**Search for a specific formation energy among crystals that contain cadmium**

To find a formation energy of −0.6589 eV/atom, within 0.0500 eV/atom, among 8 crystals that contain cadmium, I ran r2SCAN calculations in VASP 6.6.1 for one candidate after another.

The table below gives the mean nearest-neighbour distance of the candidates, taken from earlier calculations.

| candidate | structure | mean nearest-neighbour distance (Å) |
|---|---|---|
| Cd2SeS | Pmn2_1 | 2.5748 |
| Cd6Te3Se2S | C2/m | 2.7907 |
| CaZn2CdO4 | P3m1 | 2.0491 |
| BaCdPF | P4/nmm | 2.6759 |
| CdCu2SiTe4 | I-42m | 2.5958 |
| MgZnCd2Se4 | Cm | 2.5350 |
| MgZn3Cd2S6 | P31m | 2.3789 |
| Cd3TeSe2 | P3m1 | 2.6873 |

For crystals that contain cadmium, previous results indicate that the mean nearest-neighbour distance and the formation energy tend to rise together: where the mean nearest-neighbour distance is larger, the formation energy is mostly higher as well. This informs the order of candidates.

The first candidate is BaCdPF, with a calculated formation energy of −2.0517 eV/atom.

Since the result is below the target, I chose a crystal with a larger mean nearest-neighbour distance, namely Cd6Te3Se2S (2.7907 Å), which gave −0.4980 eV/atom.

That is too high, so the next candidate should have a smaller mean nearest-neighbour distance: Cd3TeSe2, at 2.6873 Å. It gave −0.6712 eV/atom.

This crystal is therefore the one that was sought.